Which of these 11 crystals that contain zirconium has an elastic constant C11 of 138.88 GPa, give or take 20.00 GPa? We work through them one by one with r2SCAN+rVV10 runs in VASP.

Each candidate's mean nearest-neighbour distance is known from previous calculations and listed below.

| candidate | mean nearest-neighbour distance (Å) |
|---|---|
| ZrIn3 (Cu3Au type) | 3.152 |
| BaZrO3 (cubic perovskite) | 2.276 |
| ZrSiO4 (I-4m2) | 1.825 |
| ZrCd3 (Cu3Au type) | 3.089 |
| ZrN (rock salt) | 2.290 |
| ZrO2 (fluorite) | 2.200 |
| ZrSe2 (fluorite) | 2.843 |
| Zr2Pd (I4/mmm) | 2.892 |
| ZrGeN2 (R-3m) | 2.290 |
| ZrSi (rock salt) | 2.696 |
| ZrSe2 (CdI2 type) | 2.693 |

Earlier results for crystals that contain zirconium show that those with a larger mean nearest-neighbour distance mostly have a lower elastic constant C11, which helps pick the next candidate.

First candidate: ZrN, with an elastic constant C11 of 572.28 GPa. Since the value exceeds the target, the next candidate is ZrIn3, whose mean nearest-neighbour distance is larger at 3.152 Å. Its result is 105.31 GPa. From a straight line through the last two results, we'd want a mean nearest-neighbour distance near 3.090 Å. ZrCd3 comes nearest (3.089 Å) and gives 111.77 GPa. Below target. Next is Zr2Pd, with a smaller mean nearest-neighbour distance (2.892 Å). Result: 216.06 GPa. Stopping the search for now, with the target of 138.88 GPa not reached. Based on the rule behind the search and the results in hand, the crystal would need a mean nearest-neighbour distance in the range 2.892 Å to 3.089 Å, and none of the remaining candidates is in that range. The closest value came from ZrCd3: 111.77 GPa.